### Crystals of space group Cmmm with a chosen density

Here we look for a crystal among 12 crystals of space group Cmmm with a density of 7.06 g/cm³, within 0.50 g/cm³, calculating the density with WC in SIESTA candidate by candidate.

The table below gives the known mean atomic mass for each candidate.

| candidate | mean atomic mass (u) |
|---|---|
| CoMoSi4 | 44.54 |
| Mn3Zn4Au | 77.91 |
| Ta5NbC6 | 89.14 |
| TiSi | 37.98 |
| Y3NbO7 | 42.87 |
| Au7Pd | 185.65 |
| TaAlO4 | 45.32 |
| AgW3 | 164.85 |
| Nb3Ag | 96.65 |
| Hf2VWO8 | 59.98 |
| Hg4TeSe3 | 145.86 |
| NbRe3 | 162.88 |

The choice here is guided by earlier results for crystals of space group Cmmm, where a higher mean atomic mass has mostly come with a higher density.

The first candidate is Mn3Zn4Au, and its density comes out as 9.54 g/cm³. That is too high, so the next candidate has a lower mean atomic mass: TaAlO4, with 45.32 u. It gives 7.27 g/cm³. This is the crystal that was being looked for, so the search ends here.